Problem: at which thickness of a film with (110) faces does the electron affinity of GaAs (zinc blende) reach 4.085 eV, within 0.004 eV? Calculations with PBEsol in VASP answer this. Runs can be done only at 4, 8, 12.1 and 16.1 Å.

To begin, 16.1 Å is tried, giving 4.097 eV. Result of the first run: too high, at an extreme setting. That leaves the settings on one side only. Next: 8 Å, which gives 4.055 eV.

The runs at 8 Å and 16.1 Å bracket the target. A run at 12.1 Å, between them, gives 4.087 eV. Since this lies within the tolerance of the target value, no further runs are needed.